Screening crystals of space group R-3m that contain sulfur for a target formation energy

Among 11 crystals of space group R-3m that contain sulfur, a crystal is sought whose formation energy lies within 0.040 eV/atom of -1.055 eV/atom. The formation energy is obtained candidate by candidate from PBE calculations in GPAW.

The mean atomic mass of each candidate is already known and is listed in the following table.

\begin{tabular}{lr}
\hline
candidate & mean atomic mass (u) \\
\hline
HfSn3S8 & 65.92 \\
Mg2TeS & 52.07 \\
NaVS2 & 34.51 \\
Mg2SeS & 39.91 \\
AgSbS2 & 73.44 \\
CuSbS2 & 62.36 \\
TiSn3S8 & 55.04 \\
ZrSn3S8 & 58.65 \\
KSbS2 & 56.24 \\
Hg2TeS & 140.21 \\
Sc3InFe2S8 & 44.13 \\
\hline
\end{tabular}

The choice among the candidates draws on earlier results for crystals of space group R-3m that contain sulfur, in which those with a higher mean atomic mass mostly also have a higher formation energy.

The search started from TiSn3S8, for which the calculated formation energy is -0.566 eV/atom. The result lies above the target. Accordingly, NaVS2 was selected, whose mean atomic mass of 34.51 u is lower. Its calculation yielded -1.040 eV/atom. This crystal is therefore the one sought, and the search is concluded after two runs.